The question addressed here is at which biaxial strain in the (001) plane the mean nearest-neighbour distance of Ba2HfTiO6 (Pmm2) reaches 2.136 Å, within 0.001 Å. It is answered by PET-OMAD-S calculations in UPET. Only the settings -1, -0.5, 0, +0.5 and +1 % are accessible to the calculations.

At 0 %, the first calculation yields 2.131 Å. The current value is too low. It is known that stretching a crystal usually moves its atoms apart. The search therefore moves to +0.5 %, which yields 2.136 Å. This value meets the target of 2.136 Å within the tolerance, and no further run is needed.